Calculations with PBEsol in VASP 6.6.1 were run on 8 crystals of space group I4/mmm, one at a time, to find one whose maximum zone-centre phonon frequency without LO shift reached 263.00 cm⁻¹ within 9.00 cm⁻¹.

Before the runs, the mean atomic mass of all candidates was available, as follows.

| candidate | mean atomic mass (u) |
|---|---|
| Al7Ni | 30.9 |
| Ti2In | 70.2 |
| Nb3Cu2 | 81.2 |
| WSi2 | 80.0 |
| BaZn2Si2 | 64.9 |
| Sc2TeO2 | 49.9 |
| TiW2 | 138.5 |
| TlCu2Se2 | 97.9 |

Earlier results for crystals of space group I4/mmm showed that those with a higher mean atomic mass mostly had a lower maximum zone-centre phonon frequency without LO shift. This guided the choice of candidates.

The first crystal calculated was Sc2TeO2, with a result of 557.56 cm⁻¹. The last result was above the target. Next was TlCu2Se2, chosen for its higher mean atomic mass of 97.9 u, and it gave 201.39 cm⁻¹. Linear estimate from the last two results: target at a mean atomic mass of about 89.6 u. Closest remaining candidate was Nb3Cu2 (81.2 u). Result: 254.72 cm⁻¹. Its result lay within the tolerance, so this was the crystal looked for. The search ended after three runs.